We searched for the biaxial strain in the (010) plane that brought the density of ZnCd2Te3 (Cmc2_1) to 5.730 g/cm³, within 0.010 g/cm³, using PBEsol calculations performed with VASP. The grid of settings comprised -1, 0, +1 and +2 % only.

Starting at 0 %, we obtained 5.820 g/cm³.
Because stretching a crystal usually lowers its density, and the result up to that point was too high, +1 % was chosen next. It gave 5.759 g/cm³.
The target had not yet been reached, although the last step went the right way, so the next run was made at +2 %, with the result 5.698 g/cm³.
Between +1 % and +2 %, two adjacent settings, the results enclosed the target of 5.730 g/cm³, but neither came within the tolerance. The closer of the two was +1 %, which gave 5.759 g/cm³. By linear interpolation, the target would be reached at about +1.5 %.

For reference, the runs were collected in the table below, arranged in the sequence in which they were made.

```
strain (%),density (g/cm³)
0,5.820
1,5.759
2,5.698
```